Searching for a wanted minimum direct gap across crystals that contain gallium

Our goal is a crystal with a minimum direct gap of 6.228 eV, within 0.200 eV, chosen from 12 crystals that contain gallium. The calculations use HSE06 in VASP, and we run them for one candidate at a time. The crystal structures used here were relaxed beforehand with a different method, PBE. To guide the search, we can use the mean atomic mass, which is known for all candidates. Here it is:

```
candidate   structure  mean atomic mass (u)
GaAlP2           P3m1                 39.66
GaInBi2O6       P-6m2                 69.85
Ga3AlAs4           Pm                 66.98
Sc2AlGaO6          R3                 28.26
Sc2AlGaS6          R3                 37.90
Sc2AlGaSe6         R3                 66.04
Sc3GaO6            R3                 30.06
AlGaPN         Pmc2_1                 35.42
LaYGa2O6       P4/mmm                 46.33
Al2Ga3P5          R3m                 41.80
AlGa2InSb4      P-4m2                 96.04
Sc2GaInO6       P-6m2                 37.04
```

When we choose among the candidates, a pattern from earlier results helps. In crystals that contain gallium, those with a higher mean atomic mass mostly have a smaller minimum direct gap.

We begin the search with GaAlP2. The result is 2.389 eV. Since the value is too low, a crystal with a lower mean atomic mass is chosen next. This is Sc2AlGaO6, with 28.26 u, and it gives 6.224 eV. We can stop here: this crystal meets the target of 6.228 eV.